# Finding the strain along [0001] under uniaxial stress that gives Ag3BO3 (R32) the wanted uniaxial stress

I am searching for the strain along [0001] under uniaxial stress that brings the uniaxial stress of Ag3BO3 (R32) to 0.7 GPa, within 0.1 GPa. Each run is an r2SCAN calculation in VASP. My runs have to be done at one of -2.4, -1.2, +1.2 and +2.4 %.

The first run, at −1.2 %, gives −0.5 GPa.

Result is too low. From physics, more stretching needs more tensile stress. Next I ran +2.4 %, and it gave 0.7 GPa.

Close enough to 0.7 GPa. Search done.